This search goes through 11 silicon-doped crystals that contain nitrogen to find a substitution energy of 3.45 eV, within 0.20 eV. One candidate is calculated at a time, using PBEsol in VASP 6.6.1. Previous calculations provide the change in volume per atom for all candidates:

| candidate | crystal structure | defect | change in volume (%) |
|---|---|---|---|
| InN | wurtzite | Si-doped, −1.5% biaxial strain in the (0001) plane, cell of 36 atoms | 2.434 |
| HfNb2CN2 | P-3m1 | Si-doped, cell of 24 atoms | 4.781 |
| Al2InN3 | P3m1 | Si-doped, cell of 36 atoms | −0.454 |
| TiW3C2N2 | P3m1 | Si-doped, cell of 32 atoms | 3.062 |
| ScInN2 | P4/mmm | Si-doped, cell of 32 atoms | −1.935 |
| Ti4Al2CN | P-3m1 | Si-doped, cell of 32 atoms | −1.053 |
| InAlN2 | R3m | Si-doped, cell of 28 atoms | −3.277 |
| NaPN2 | I-42d | Si-doped, cell of 32 atoms | 1.860 |
| AlGa3As2N2 | P3m1 | Si-doped, cell of 32 atoms | −0.806 |
| Ga4AsN3 | P-43m | Si-doped, cell of 32 atoms | −0.889 |
| AlIn2N3 | P3m1 | Si-doped, cell of 24 atoms | −0.055 |

Previous results for silicon-doped crystals that contain nitrogen suggest a link: a larger change in volume per atom mostly comes with a higher substitution energy. The choice of candidates follows this. The first candidate is Si-doped NaPN2. Its substitution energy comes out as 0.84 eV. Since the value is too low, Si-doped TiW3C2N2 is chosen next for its larger change in volume per atom, 3.062 %. It gives 3.50 eV. The result meets the target value 3.45 eV. This crystal is the one sought, found after two runs.